The goal is a maximum gap near the Fermi level of 4.6 eV, with a tolerance of 0.2 eV, among 12 gallium-doped crystals. We work through them one by one with PBE calculations in VASP.

So before starting, here is the distance to the site's neighbours of each candidate, as found in earlier calculations.

| candidate | crystal structure | defect | mean distance to neighbours (Å) |
|---|---|---|---|
| Zn2SiSnO6 | R3 | Ga-doped, cell of 40 atoms | 2.085 |
| SiGeSn2O8 | Cmmm | Ga-doped, cell of 24 atoms | 2.008 |
| Al3InN4 | P-43m | Ga-doped, cell of 32 atoms | 1.973 |
| Si7Ge3 | R3m | Ga-doped, cell of 30 atoms | 2.433 |
| Si2N2O | Cmc2_1 | Ga-doped, cell of 30 atoms | 1.884 |
| Ge3N4 | I-43d | Ga-doped, cell of 28 atoms | 1.927 |
| MgZnGe2O6 | R3 | Ga-doped, cell of 40 atoms | 1.975 |
| SiO2 | P6_322 | Ga-doped, cell of 36 atoms | 1.827 |
| SiGeSnN4 | Pm | Ga-doped, cell of 28 atoms | 1.895 |
| Si3Ge | R-3m | Ga-doped, cell of 32 atoms | 2.406 |
| MgZn2CdS4 | R3m | Ga-doped, cell of 32 atoms | 2.475 |
| CdI2 | – | Ga-doped, sheet, cell of 36 atoms | 3.022 |

For gallium-doped crystals, the distance to the site's neighbours and the maximum gap near the Fermi level have mostly moved in opposite directions in earlier results: a larger distance to the site's neighbours, a smaller maximum gap near the Fermi level. That tells us where to look next. The first candidate is Ga-doped SiGeSn2O8, which gives 1.5 eV. We're under the target, so the next candidate should have a smaller distance to the site's neighbours. Ga-doped SiO2 has 1.827 Å, and it comes out at 5.1 eV. Using a straight line through the two latest results, we'd want a distance to the site's neighbours of about 1.852 Å. Among those left, Ga-doped Si2N2O is nearest at 1.884 Å, and its result is 4.7 eV. That is within the tolerance, so this crystal is the one we were looking for, found after three runs.